## Tuning the density of ZnHgSeS (P3m1) by biaxial strain in the (11-20) plane

Calculations with PET-MAD-S 1.6, performed in UPET, are used to determine the biaxial strain in the (11-20) plane at which ZnHgSeS (P3m1) attains a density of 6.50 g/cm³, within 0.01 g/cm³. No settings other than -1, -0.5, 0, +0.5 and +1 % are accessible to calculation.

A first calculation at 0 % gives a value of 6.44 g/cm³. At this stage the result was too low. It is known that stretching a crystal usually lowers its density. Accordingly, the search moved to -1 %, where the calculated value was 6.50 g/cm³. As this is within the tolerance of the target value, no further runs were made. The search required two runs.